Finding the biaxial strain in the (100) plane that gives AlInP2 (P-4m2) a target minimum direct gap

At which biaxial strain in the (100) plane does the minimum direct gap of AlInP2 (P-4m2) reach 2.14 eV, within 0.02 eV? I answer this with G0W0@PBEsol calculations in VASP 6.6.1. The crystal structures had been relaxed with PBEsol before these calculations. The available settings are 0, +0.8, +1.6 and +2.4 %, and I have no runs between them.

The run at 0 % comes first and gives 2.39 eV.

At the extreme setting used first, the computed value is too high. The remaining settings lie on a single side, and +0.8 % is taken next. It gives 2.30 eV.

The last two runs, joined by a straight line, point to about +2.22 %. I take +2.4 % as the nearest setting and obtain 1.97 eV.

From a straight line through the last two points, the target should lie at about +1.58 %. The closest setting I can use is +1.6 %, and it gives 2.14 eV.

It meets the target of 2.14 eV within the tolerance, so I made no further runs.